Which share of Li replaced by Na gives Li2TaNbO6 (Amm2) a volume per atom of 17.071 Å³, within 0.100 Å³? Each run is a PBE calculation in VASP. Only the settings 0, 25, 50, 75 and 100 % are open for runs.

First run at 25 %: 15.061 Å³.

Below target. To find the direction, a second run at 75 %: 16.402 Å³.

A straight line through the last two runs reaches the target at about 100 %. Nearest available setting: 100 %, giving 17.121 Å³.

This is within the tolerance, so the search ends.